Using MACE-MPA-0+D3(BJ) in MACE, we calculate the transverse speed of sound of 14 crystals of space group P-6m2 one at a time until one reaches 1.7 km/s, within 0.1 km/s. The table below gives the mean atomic mass of each candidate, which is already known.

| candidate | mean atomic mass (u) |
|---|---|
| CsRbNi2Cl6 | 55 |
| ScAlIn2O6 | 40 |
| Y2GaInO6 | 46 |
| AlGaIn2S6 | 52 |
| Y4As2Se3 | 82 |
| LuSc2AlO6 | 39 |
| Lu2ScAlO6 | 52 |
| NaLiS2 | 24 |
| Ga2InCuO4 | 48 |
| Lu2ScGaO6 | 56 |
| MgSc2SiO6 | 24 |
| Y4As2S3 | 67 |
| Lu2GaBiO6 | 72 |
| Y2ScAlO6 | 35 |

Since earlier results for crystals of space group P-6m2 show that a higher mean atomic mass mostly comes with a lower transverse speed of sound, we choose the next candidate with this in mind.

For the first candidate, Lu2GaBiO6, the calculation gives 2.3 km/s. That is too high, so the next candidate should have a higher mean atomic mass: Y4As2Se3, with 82 u, which gives 1.7 km/s. This crystal satisfies the target of 1.7 km/s, which ends the search.